### Biaxial strain in the (001) plane and the strain normal to the plane of CdTe (zinc blende)

Calculations with r2SCAN in GPAW were run to find the biaxial strain in the (001) plane that brings the strain normal to the plane of CdTe (zinc blende) to 3.2 %, within 0.3 %. For this search, the permitted settings are -2.4, -1.2, +1.2 and +2.4 % and no others.

At +1.2 %, the first run gives -1.6 %.

So far the value is too low. Since a crystal that is stretched in a plane usually gets thinner across it, the next setting lies on the side that corrects this, and -1.2 % gives 1.6 %.

From a linear estimate through the last two runs, the target lies at about -2.4 %. The closest setting, -2.4 %, gives 3.1 %.

Since the result falls within the tolerance of the target, the search ends.